A search over the strain along [111] under uniaxial stress for a given volume per atom of K3AuO (Pm-3m)

For K3AuO (Pm-3m), the question was which strain along [111] under uniaxial stress would bring the volume per atom to 28.36 Å³, within 0.01 Å³. Runs with PET-OMAD-S in UPET were made to settle it. Only 0, +0.8, +1.6 and +2.4 % were open to calculation, so the answer had to be chosen from among these values.

At +0.8 %, the first calculation gave 28.16 Å³.

At this stage the value was too low. It is known that stretching a crystal usually gives it more volume. The search therefore continued with +1.6 %, and the result was 28.26 Å³.

The linear estimate from the last two runs was about +2.40 %. The closest setting available was +2.4 %, and it gave 28.36 Å³.

This was within the tolerance of the target, and the search ended after three runs.